The task is to find the share of Ge replaced by C that brings the formation energy of Si7Ge4Sn (Cm) to 0.26 eV/atom, within 0.01 eV/atom. Each run is a calculation with PBEsol in GPAW 26.7.0. Only the settings 0, 25, 50, 75 and 100 % are available for the calculations.

Step 1: run at 100 %. The value is 0.36 eV/atom. The first setting lies at the end of the range. Its value is too high. So the search continues on the one side that is left, with 50 %. This gives 0.26 eV/atom. The tolerance is met. The search took two runs.